Selection among crystals of space group Cmcm by band gap

We search 13 crystals of space group Cmcm for a band gap of 2.312 eV, allowing a tolerance of 0.200 eV. Each candidate is treated individually with GPAW at the HSE06@PBE level. The crystal structures were relaxed beforehand with PBE.

The following table gives the known mean atomic mass for all candidates.

```
candidate   mean atomic mass (u)
CsInCl2                       80
MgGe2O5                       31
ZnGe2O5                       36
K2AuBi                       121
Y2HfO5                        55
CsYCdTe2Se                   111
TaSbO5                        55
KAu2Br3                      112
WMoO6                         47
MgHf2O5                       58
Al2SiO5                       20
CsAu2I3                      151
SrSnO3                        51
```

Earlier results for crystals of space group Cmcm show that those with a higher mean atomic mass mostly have a smaller band gap. This tendency guides the choice of candidates.

The first candidate is MgHf2O5, with a calculated band gap of 6.441 eV. The result being too high, the search proceeds to CsAu2I3, whose mean atomic mass of 151 u is higher. It returns 2.371 eV. With this result, the desired crystal has been found after two runs in total.